# Al2GaInS5O (P1): finding the biaxial strain in the (001) plane that gives the wanted minimum direct gap

Here we look for a biaxial strain in the (001) plane that brings the minimum direct gap of Al2GaInS5O (P1) to 2.456 eV. The tolerance is 0.030 eV. The runs use HSE06 in the unnamed code. Before these calculations, the structures had been relaxed with PBEsol. Keep the available settings in mind. They are -3, -1.5, 0, +1.5 and +3 %, and nothing in between.

First run: at 0 %, we get 2.590 eV. The result is too high. To see which way to go, we need a second run. At -3 % we get 2.865 eV.

Draw a straight line through the last two results. It hits the target near +1.5 %. We run at +1.5 %, the closest setting we have, and get 2.446 eV. That falls within the tolerance. We are done after three runs.